We looked for a crystal among 13 crystals that contain oxygen whose effective electron mass is 0.55 mₑ, with a tolerance of 0.02 mₑ. Each candidate was calculated in turn with PBEsol+D3(BJ) in SIESTA. The geometries were relaxed first, using PBEsol, and then kept fixed for these calculations. Earlier calculations give us the minimum direct gap of each candidate, listed in the following table.

| candidate | minimum direct gap (eV) |
|---|---|
| SiCO4 (P2) | 6.5 |
| Zn2GeSnO6 (R3) | 1.4 |
| AlGaIn2O6 (R3) | 2.1 |
| Si2As2O (Cmc2_1) | 1.3 |
| Si2GeO6 (C222) | 4.3 |
| GeO2 (C2/c) | 3.5 |
| MgZn5O6 (R3) | 1.2 |
| Mg4ZnSnO6 (P2/m) | 1.4 |
| AlGaO3 (Cm) | 3.2 |
| Mg2Al3InO8 (Cm) | 3.1 |
| MgZn6O7 (R3m) | 1.0 |
| Al2GaInO6 (Cm) | 2.2 |
| MgGeO3 (Pnma) | 2.9 |

To pick candidates, we used a trend from earlier results for crystals that contain oxygen. There, a larger minimum direct gap mostly comes with a larger effective electron mass.

First we calculated Si2As2O: 0.37 mₑ. The value is below the target, so we picked Mg2Al3InO8, which has a larger minimum direct gap (3.1 eV). Its result is 0.34 mₑ. Against our rule of thumb, Mg2Al3InO8 ends up further from the target. This shows that the minimum direct gap is not the only thing that counts, so we continued the search. Since the value is below the target, a candidate with a larger minimum direct gap is chosen: Si2GeO6, at 4.3 eV. Its result is 0.59 mₑ. The linear estimate from the last two results is a minimum direct gap of about 4.1 eV. We chose GeO2, the nearest of those left at 3.5 eV, and got 0.54 mₑ. This matches 0.55 mₑ within the tolerance, so the search is over.